I sought, among 12 crystals of four elements, a crystal with a formation energy of -1.66 eV/atom within 0.09 eV/atom. The formation energy was computed with r2SCAN in GPAW, one candidate at a time.

The table below gives the mean atomic mass of every candidate, which was known before the search began.

\begin{tabular}{lrr}
\hline
candidate & structure & mean atomic mass (u) \\
\hline
Al2CuAgTe4 & Aem2 & 92 \\
NbW2CN2 & P3m1 & 83 \\
SrCaSn2O6 & P4/mmm & 46 \\
AlAgSeS & Cc & 61 \\
AlIn6As5P2 & Cm & 82 \\
NbPbNO2 & P4/mmm & 69 \\
YSc3Al2N6 & Cm & 30 \\
Ti2Co2SiGe & P-6 & 52 \\
ZrTiSi2Ge2 & P2 & 57 \\
Hf3W2MoN6 & P-62m & 90 \\
Si3Ge5SnPb & P1 & 77 \\
SrTi2SnO6 & Fm-3m & 40 \\
\hline
\end{tabular}

Among crystals of four elements, a higher mean atomic mass has mostly gone together with a higher formation energy in earlier results, and I let this guide my choice.

The first candidate is Ti2Co2SiGe, with a formation energy of -0.65 eV/atom. Since the value exceeds the target, the next candidate should have a lower mean atomic mass. I chose YSc3Al2N6 (30 u) and obtained -1.72 eV/atom. This crystal is the one sought, and two runs were enough to find it.